Finding the right pressure for a chosen lattice parameter a in PbTiO3 (cubic perovskite)

At which pressure does the lattice parameter a of PbTiO3 (cubic perovskite) reach 3.902 Å, within 0.003 Å? Calculations with PBEsol in ABINIT 10.8.3 can answer this. Runs were possible at a fixed set of settings only. These were 0, 2.5, 5 and 10 GPa.

A first calculation at 0 GPa gives 3.918 Å.

The current value is too high. Here the physics helps, since pressure usually shortens the lattice parameters. The next setting is therefore 2.5 GPa. It gives 3.902 Å. That is within the tolerance, and the search ends.